The following question is considered: at which biaxial strain in the (001) plane is a volume per atom of 9.33 Å³ obtained for ZnAl2O4 (spinel), within 0.02 Å³? It is answered by calculations with PBEsol in GPAW 26.7.0. The settings open to calculation are restricted to -2.4, -1.2, 0, +1.2 and +2.4 %.

A value of 9.74 Å³ results from the first run, at +2.4 %. The value obtained so far is too high. Since stretching a crystal usually gives it more volume, the next run is made at 0 %, which gives 9.53 Å³. From a straight line through the two most recent results, the target is expected at about −2.3 %. At −2.4 %, the closest setting available, 9.32 Å³ is obtained. The tolerance is thereby met, and no further runs are needed.